### Tuning the density of Ti2PtMoSi4 (Pm) through the pressure

To find the pressure that gives Ti2PtMoSi4 (Pm) a density of 7.55 g/cm³ (within 0.07 g/cm³), I ran the unnamed code with PBEsol at several settings. Keep in mind that the settings are limited to 0, 4, 8 and 16 GPa.

I began with a run at 16 GPa. It came out at 7.76 g/cm³. So far the value is too high. Since pressure raises the density, the next setting should be 8 GPa. It gives 7.41 g/cm³. Between 8 GPa and 16 GPa there is no other setting. The target of 7.55 g/cm³ is between their results, yet neither is within the tolerance. So I stop here. The closest is 8 GPa, at 7.41 g/cm³. Interpolating gives about 11.2 GPa.